**Finding a crystal with a chosen volume per atom among crystals of three elements**

Which of 14 crystals of three elements has a volume per atom of 23.53 Å³, within 0.50 Å³? To find out, we calculate the volume per atom of one candidate after another with PBE in VASP.

Known values of the mean atomic mass for the candidates are collected in this table.

```
candidate  structure  mean atomic mass (u)
TaSnO         P4/mmm                   105
Zn2SbO3        P-4m2                    50
ScAsSe4       P4/mmm                    73
CrPdO2          R-3m                    48
Al6CoRu5      P4/mmm                    61
SnBi2O5        I-4m2                    77
Zr3TiB4        Im-3m                    46
Be4Ga2C           P1                    27
YGaF4         P6/mmm                    39
Au4Rh5Ru7         C2                   126
ZrMoSe4       P4/mmm                    84
Ga3Bi2As        Imm2                   117
Zr3AlN4        P-43m                    45
Hf3NbO2       P6/mmm                   110
```

Among crystals of three elements, a higher mean atomic mass has mostly gone together with a larger volume per atom in earlier results. The search uses this as a guide.

We start with Ga3Bi2As, which gives 29.98 Å³. To bring the value down, we go to a lower mean atomic mass. The candidate ZrMoSe4, at 84 u, gives 25.05 Å³. Following a straight line through the last two results, the target should lie near a mean atomic mass of 74 u. The closest remaining candidate, ScAsSe4 at 73 u, gives 23.36 Å³. Since this is within the tolerance of the target, no further crystals need to be examined.